Among 12 crystals of space group R3m that contain sulfur, I looked for one with a bulk modulus of 77 GPa (within 1 GPa), calculating candidates one by one with PET-OMAD-S+D3(BJ) in UPET 0.3.1. Listed here is the mean nearest-neighbour distance of each candidate, as obtained in earlier calculations.

```
candidate      mean nearest-neighbour distance (Å)
Zn7Se3S4                                    2.3255
BiSbTe2S                                    2.9245
Zn4CdS5                                     2.3130
Al2SeS                                      2.3670
Zn5TeS4                                     2.3211
Bi2TeSeS                                    2.8594
Mg5TeS4                                     2.4492
Bi2Sb2Te2Se3S                               2.8197
Sb2Te2S                                     2.8682
Mo2TeSe2S                                   2.4979
Cd5Te2Se2S                                  2.6082
As2Te2S                                     2.7007
```

For crystals of space group R3m that contain sulfur, previous results indicate that the mean nearest-neighbour distance and the bulk modulus tend to move in opposite directions: where the mean nearest-neighbour distance is larger, the bulk modulus is mostly lower. This informs the order of candidates. The calculation for Al2SeS, the first candidate, gives 38 GPa. Too low, so Zn4CdS5 was next, as its mean nearest-neighbour distance of 2.3130 Å is smaller. The result was 77 GPa. This crystal is accordingly the one that was being looked for, and no further candidates need to be examined.